A worked example: pressure and the minimum direct gap of Ga2O3 (R-3c)

Our question: at what pressure does the minimum direct gap of Ga2O3 (R-3c) reach 2.680 eV, within 0.020 eV? We answer it with PBE calculations in GPAW. Our choice is limited to 0, 1.5, 3 and 6 GPa. Any other setting is outside what we can compute.

The first run is at 6 GPa. It gives 2.847 eV. The first run sat at the edge of the available settings. Its result was too high, so every remaining candidate lies on one side. We try 3 GPa and get 2.694 eV. This is close enough to the target of 2.680 eV. We stop here.